The task is to find, among 13 zinc-doped crystals, a crystal whose substitution energy is 4.88 eV, to within 0.20 eV. Each candidate is calculated in turn with MACE-MPA-0 in MACE.

Each candidate's change in volume per atom has been calculated before, and the values are summarised below.

```json
[
  {"candidate": "LuScPt2Bi2", "crystal structure": "R3m", "defect": "Zn-doped, cell of 24 atoms", "change in volume (%)": 0.95},
  {"candidate": "Al3Cu2PtIr2", "crystal structure": "Cmm2", "defect": "Zn-doped, cell of 32 atoms", "change in volume (%)": -0.01},
  {"candidate": "NaLi6Sc", "crystal structure": "R-3m", "defect": "Zn-doped, cell of 32 atoms", "change in volume (%)": -1.39},
  {"candidate": "MgHgS2", "crystal structure": "P-4m2", "defect": "Zn-doped, cell of 32 atoms", "change in volume (%)": -1.85},
  {"candidate": "Al2PN", "crystal structure": "P3m1", "defect": "Zn-doped, cell of 36 atoms", "change in volume (%)": -0.15},
  {"candidate": "ScBO3", "crystal structure": "R-3c", "defect": "Zn-doped, cell of 40 atoms", "change in volume (%)": 3.72},
  {"candidate": "Ga3Sn", "crystal structure": "Cm", "defect": "Zn-doped, cell of 32 atoms", "change in volume (%)": -0.43},
  {"candidate": "SrYCuSe3", "crystal structure": "Cmcm", "defect": "Zn-doped, cell of 36 atoms", "change in volume (%)": 0.18},
  {"candidate": "PdIrGe", "crystal structure": "P4/nmm", "defect": "Zn-doped, cell of 24 atoms", "change in volume (%)": 0.29},
  {"candidate": "TiPt", "crystal structure": "Pmma", "defect": "Zn-doped, cell of 32 atoms", "change in volume (%)": -0.06},
  {"candidate": "Sc2Al2InN5", "crystal structure": "R3m", "defect": "Zn-doped, cell of 40 atoms", "change in volume (%)": 1.03},
  {"candidate": "Hg2TeSe", "crystal structure": "P3m1", "defect": "Zn-doped, cell of 36 atoms", "change in volume (%)": -1.29},
  {"candidate": "MgAl2O4", "crystal structure": "Imma", "defect": "Zn-doped, cell of 28 atoms", "change in volume (%)": 2.08}
]
```

Earlier results for zinc-doped crystals show that those with a larger change in volume per atom mostly have a higher substitution energy, and this guides the choice of candidates. We begin with Zn-doped Al3Cu2PtIr2. Its substitution energy comes out as 0.16 eV. That is too low, so the next candidate should have a larger change in volume per atom: Zn-doped ScBO3, at 3.72 %. It gives 4.75 eV. This matches the target within the tolerance, so this crystal is the one we were looking for.